Calculations with HSE06, done in the unnamed code, are used to find the biaxial strain in the (0001) plane at which the volume per atom of Ca2AuBrO2 (R-3m) comes to 18.77 Å³, within a tolerance of 0.06 Å³. For reference, the available settings are -4.5, -3, -1.5 and 0 %, and no others.

The first run, at 0 %, gives 20.00 Å³. The current value is too high. From physics, stretching a crystal usually gives it more volume, so the search steps to -1.5 %. This gives 19.58 Å³. The last two points define a straight line that meets the target at about -4.4 %. At -4.5 %, the closest available setting, the value is 18.77 Å³. That is close enough to the target of 18.77 Å³, and the search stops here.

Each run mentioned above is listed here, from first to last.

```
strain (%)  volume per atom (Å³)
0                          20.00
-1.5                       19.58
-4.5                       18.77
```